**Selecting from crystals that contain aluminium by Young's modulus**

Which of 10 crystals that contain aluminium has a Young's modulus of 109.6 GPa, within 8.0 GPa? We compute the Young's modulus one candidate at a time with r2SCAN in VASP. From earlier calculations, the candidates have the following formation energies:

| candidate | structure | formation energy (eV/atom) |
|---|---|---|
| Al2O3 | Cmc2_1 | -3.274 |
| Y2AlInN4 | P-4m2 | -1.171 |
| Al4Bi2SbAs | P-42m | -0.183 |
| Al2Ru | Fddd | -0.780 |
| Al2Au | antifluorite | -0.493 |
| Al3Pt5 | Cmmm | -0.964 |
| AlInAs2 | P-4m2 | -0.500 |
| AlGa3SbAs3 | R3m | -0.402 |
| AlGaInSb3 | P6_3mc | -0.208 |
| Sc3AlN4 | C2/m | -1.932 |

For crystals that contain aluminium, earlier results mostly pair a higher formation energy with a lower Young's modulus, and this guides the search.

The first candidate is Al2Au, with a Young's modulus of 121.3 GPa. Too high. Next is AlGa3SbAs3, with the higher formation energy of -0.402 eV/atom, giving 105.4 GPa. The result is within tolerance, so this is the crystal sought, and the search ends after two runs.